**Matching a wanted band gap among crystals of space group P2_1/m**

The search covers 13 crystals of space group P2_1/m. The goal is a band gap of 2.72 eV, within 0.20 eV. One by one, candidates get an HSE06@PBE calculation in GPAW. The crystal structures were relaxed beforehand with a different method, r2SCAN. We already know the mean atomic mass of all candidates. Here it is.

```
candidate    mean atomic mass (u)
Ge2SiN4                      32.8
ZrHfSe4                      97.6
LuTa3O9                      66.3
Ag3SiP7                      51.7
YInN2                        57.9
Ag3SnP7                      59.9
CdPb3Te2Se2                 143.4
Na2H3CO4F                    13.1
TaNbO5                       50.6
Ag3PbP7                      68.0
MgSnO2                       43.8
NaMoO3F                      31.0
PbSO3                        57.5
```

Earlier results give a useful hint, at least for crystals of space group P2_1/m. The mean atomic masses and band gaps mostly move in opposite directions. So a candidate with a higher mean atomic mass likely has a smaller band gap. First up is ZrHfSe4, with a band gap of 1.47 eV. The result is below the target. We turn to a crystal with a lower mean atomic mass: Ag3PbP7, at 68.0 u. Its result is 1.23 eV. The result for Ag3PbP7 moved away from the target, against the rule of thumb. So the mean atomic mass is not all that counts. The search goes on. To bring the value up, we need a lower mean atomic mass. MgSnO2 has 43.8 u and gives 2.67 eV. That matches the target of 2.72 eV. The search ends here, after three runs.